**A search over share of Ti replaced by Hf for a target lattice parameter b in ZrTi3N4 (C2/m)**

For ZrTi3N4 (C2/m), we look for the share of Ti replaced by Hf that gives a lattice parameter b of 3.099 Å, accepting a deviation of 0.007 Å. The runs are done with VASP at the PBEsol level. For this question, only the settings 0, 33.3, 66.7 and 100 % are open to us in the runs.

We start at 66.7 % and obtain 3.144 Å. Too high. To learn the direction, we make a second run at 100 %, which yields 3.182 Å. Drawing a straight line through the last two results, we expect the target near 27 %. The closest setting we can use is 33.3 %. It gives 3.102 Å. The result is within the tolerance, which completes the search. In total we made three runs.